Share of Tl replaced by Ga needed for a chosen mean nearest-neighbour distance in Tl2Au (I4/mcm)

Target: a mean nearest-neighbour distance of 2.662 Å for Tl2Au (I4/mcm), within 0.020 Å. Setting: share of Tl replaced by Ga. Method: PBE in GPAW. Runs can be done only at 0, 25, 50, 75 and 100 %, and at no other settings.

We start at 75 %, which gives 2.762 Å. That is above the target, and a single run does not show which way to move, so a second run is made at 25 %. It gives 2.927 Å.

That moved away from the target. Turning to the other side, the run at 100 % gives 2.658 Å. This result is within tolerance, and the search is done.

The table below lists every run described above, in the order in which it was made.

| share replaced (%) | mean nearest-neighbour distance (Å) |
|---|---|
| 75 | 2.762 |
| 25 | 2.927 |
| 100 | 2.658 |